Target volume per atom: a search among crystals that contain tantalum

Which of the 12 crystals that contain tantalum has a volume per atom of 16.627 Å³, to within 0.200 Å³? The volume per atom is calculated for one candidate at a time with PET-OMAD-S in UPET. Below, the candidates are listed together with their mean atomic mass, which is known beforehand.

| candidate | structure | mean atomic mass (u) |
|---|---|---|
| TaSbO5 | Amm2 | 54.7 |
| Ta2NbN3 | R32 | 82.8 |
| TaP | I4_1md | 106.0 |
| HfTaB4 | Pmmm | 67.1 |
| Ta4VC5 | R-3m | 83.5 |
| TiTa2C3 | Immm | 74.3 |
| TaNb3As2P2 | Pmm2 | 83.9 |
| TaCrC2 | P-6m2 | 64.2 |
| K2TaVO6 | Fm-3m | 40.6 |
| TiTa2WSi4Ge4 | C222 | 83.0 |
| TaC | zinc blende | 96.5 |
| TaNbW2 | C2/m | 160.4 |

The search draws on a trend seen in earlier results for crystals that contain tantalum, where a higher mean atomic mass mostly comes with a larger volume per atom. We begin with Ta2NbN3, which gives 10.648 Å³. Too low. The next choice is TaNbW2, whose mean atomic mass of 160.4 u is higher, and it yields 16.519 Å³. This crystal meets the target of 16.627 Å³, which concludes the search after two runs.